We search for the pressure that brings the mean nearest-neighbour distance of Cs2SnCl6 (Fm-3m) to 2.648 Å ± 0.004 Å. All runs use PET-OMAD-S in UPET. The choice of setting is limited to 0, 1.5, 3, 4.5 and 6 GPa.

A first calculation at 0 GPa yields 2.720 Å.

The value so far is too high. Since pressure usually brings the atoms closer together, the next setting is 3 GPa. It gives 2.664 Å.

A straight line through the last two runs reaches the target at about 3.9 GPa. The nearest available setting is 4.5 GPa. It gives 2.647 Å.

The target is met within the tolerance, and the search is complete.